Which of 11 crystals that contain thallium has a volume per atom of 12.40 Å³, within 0.70 Å³, is determined by calculating the volume per atom of one candidate at a time with PBEsol in VASP 6.6.1.

The candidates and their known mean atomic mass are listed below.

| candidate | structure | mean atomic mass (u) |
|---|---|---|
| TlCu4S3 | P4/mmm | 69.3 |
| MgZnTl2H6 | Fm-3m | 50.4 |
| AlGaTlSb3 | P3m1 | 111.1 |
| Tl2Ni3S2 | R-3m | 92.7 |
| Mg4Tl3Ag | Im-3m | 102.3 |
| PrTl2Cd | Heusler | 165.5 |
| ZnTl3Cl5 | I4/mcm | 95.1 |
| NbTlO3 | Pbcm | 69.1 |
| Cs2GaTlCl6 | Fm-3m | 75.3 |
| Lu2TlAg | Heusler | 165.5 |
| Ti2TlSbO6 | Amm2 | 51.8 |

Earlier results for crystals that contain thallium show that those with a higher mean atomic mass mostly have a larger volume per atom. This guides the choice of candidates.

TlCu4S3 is calculated first. Its volume per atom is 16.74 Å³. The result is too high. The next candidate therefore has a lower mean atomic mass: MgZnTl2H6, at 50.4 u, which gives 11.92 Å³. This meets the target within the tolerance, and the crystal sought is thus identified.